Using SIESTA at the PBE level, we search for the strain along [001] under uniaxial stress that brings the transverse strain of Ni3PtSi3Ge (Pm) to 1.1 % within 0.1 %. The accessible settings are limited to -3, -1.5, +1.5 and +3 %.

We start at +1.5 % and obtain -0.5 %. Physical reasoning sets the next step: a crystal that is stretched in one direction usually shrinks across it. As the value is too low, the search continues at -3 % and obtains 1.1 %. Since this matches the target of 1.1 % within the tolerance, no further runs are needed.